This section asks which of 9 crystals of space group R3m reaches a minimum optical phonon frequency of 49 cm⁻¹, to within 1 cm⁻¹. Candidates are calculated one by one with Stillinger-Weber in LAMMPS 22 Jul 2025.

The bulk modulus of each candidate is known from earlier calculations. The following table lists these values.

```json
[
  {"candidate": "Hg4Te2SeS", "bulk modulus (GPa)": 48.7},
  {"candidate": "Zn2CdHgTe4", "bulk modulus (GPa)": 48.3},
  {"candidate": "Zn7Se2S5", "bulk modulus (GPa)": 83.3},
  {"candidate": "Hg2SeS", "bulk modulus (GPa)": 59.5},
  {"candidate": "Cd2SeS", "bulk modulus (GPa)": 57.2},
  {"candidate": "Cd4HgSe5", "bulk modulus (GPa)": 53.1},
  {"candidate": "Zn2CdHgS4", "bulk modulus (GPa)": 82.0},
  {"candidate": "Hg5Te2Se3", "bulk modulus (GPa)": 47.0},
  {"candidate": "Zn2CdHgSe4", "bulk modulus (GPa)": 59.7}
]
```

For crystals of space group R3m, earlier results link bulk modulus and minimum optical phonon frequency. Those with a higher bulk modulus mostly have a higher minimum optical phonon frequency. This relation guides the choice. The first candidate, Cd4HgSe5, gives 35 cm⁻¹. Being below the target, this calls for a candidate with a higher bulk modulus. Zn2CdHgSe4, at 59.7 GPa, gives 38 cm⁻¹. Since the result is too low, Zn2CdHgS4 is chosen next for its higher bulk modulus of 82.0 GPa. It yields 49 cm⁻¹. This value is within the tolerance. The search thus ends after three runs with this crystal.